11 crystals that contain cobalt. Looking for a formation energy of -0.356 eV/atom (within 0.070 eV/atom). One calculation per candidate, PBEsol in VASP.

Mean atomic mass for all candidates, known beforehand:

```
candidate          mean atomic mass (u)
LaCoO3 (R-3c)                        49
CoCu3Ag (Imm2)                       71
Co3NiSi8 (R-3m)                      38
Na3In2CoO6 (C2/m)                    38
FeCo4Ni3 (P-4m2)                     58
TiCo2Ni (P4/mmm)                     56
FeCoPt2 (Pmmm)                      126
AlCoNiRh (I-4m2)                     62
NbCo4W (P-6m2)                       85
CoCuF8 (C2)                          27
CoNiCu (C2)                          60
```

For crystals that contain cobalt, a higher mean atomic mass mostly goes with a higher formation energy. That is from earlier results. We use it to pick the next candidate. FeCo4Ni3 first. Result: -0.020 eV/atom. The value is too high. With a lower mean atomic mass of 49 u, LaCoO3 is next and gives -2.368 eV/atom. Linear estimate: mean atomic mass near 57 u. Nearest remaining candidate is TiCo2Ni, at 56 u. Got -0.360 eV/atom. So this crystal meets the target of -0.356 eV/atom. Search finished after three runs.